Finding the shear strain between [100] and [001] that sets the band gap of Si4SnC5 (I-4m2)

This search looks for the shear strain between [100] and [001] at which Si4SnC5 (I-4m2) has a band gap of 1.655 eV, within 0.008 eV. Each run uses GFN1-xTB in tblite 0.8.0. Runs are available only at 0, +1.8, +3.6 and +5.4 %.

The first run, at 0 %, gives 1.824 eV. The starting setting was the most extreme one available. Its value exceeded the target. Settings on the far side do not exist, so the search moved the other way. With +3.6 %, the value is 1.749 eV. The last change helped, but not enough. The next setting is +5.4 %. There the value is 1.660 eV. This is within the tolerance of the target, so the search stops.